# HfCl4 (P2/c): choice of strain along [001] under uniaxial stress for a target effective electron mass

At what strain along [001] under uniaxial stress does the effective electron mass of HfCl4 (P2/c) reach 2.651 mₑ, within 0.010 mₑ? Calculations with LDA in GPAW 26.7.0 answer this. All calculations start from structures that had been relaxed with PBE+D3(BJ). Runs are available only at -1, -0.5, 0, +0.5 and +1 %.

The first calculation is done at 0 %. It gives 2.562 mₑ.

The value is below the target. A second run at -0.5 % is needed to find the direction. It gives 2.516 mₑ.

The last two points, joined by a straight line, meet the target at about +0.97 %. The closest setting on offer is +1 %. There the value is 2.677 mₑ.

The target is bracketed by 0 % and +1 %. A run at +0.5 %, inside that range, gives 2.620 mₑ.

The target of 2.651 mₑ is bracketed by +0.5 % and +1 %. These are adjacent settings. Neither result lies within the tolerance. +1 % gives the closest value, 2.677 mₑ. On a straight line between the two, the target is reached at about +0.77 %.

The following table collects the runs discussed above, from first to last.

| strain (%) | electron mass (mₑ) |
|---|---|
| 0 | 2.562 |
| -0.5 | 2.516 |
| 1 | 2.677 |
| 0.5 | 2.620 |